# The strain along [11-20] under uniaxial stress at which Si2Ge5C (P3m1) reaches a target transverse strain

We determine the strain along [11-20] under uniaxial stress for which the transverse strain of Si2Ge5C (P3m1) equals −0.3 % within 0.1 %, and we do so by running LDA calculations in CP2K. We can only run the calculations at -3, -1.5, +1.5 and +3 %.

We begin with a run at +3 %, which gives −0.6 %. The current value is too low, and a crystal that is stretched in one direction usually shrinks across it. The next setting is therefore +1.5 %. It returns −0.3 %. The result falls within the tolerance, so no further run is needed.